### Strain along [100] under uniaxial stress and the minimum direct gap of Hf3TiO8 (Immm)

At which strain along [100] under uniaxial stress does the minimum direct gap of Hf3TiO8 (Immm) reach 2.71 eV, within 0.01 eV? PBEsol calculations in Quantum ESPRESSO 7.5 are used to find out. Runs are available only at -3, -1.5, 0, +1.5 and +3 %.

The search starts at 0 %, where the value is 2.63 eV. Since the result lies below the target and the direction of change is not yet known, a second run follows at +3 %: 2.51 eV. From the last two runs, a straight line places the target at roughly -2.0 %, so the nearest available setting, -1.5 %, is run next and gives 2.68 eV. Moving on in the same direction to -3 % gives 2.71 eV. The result matches the target of 2.71 eV within the tolerance, so the search stops after four runs.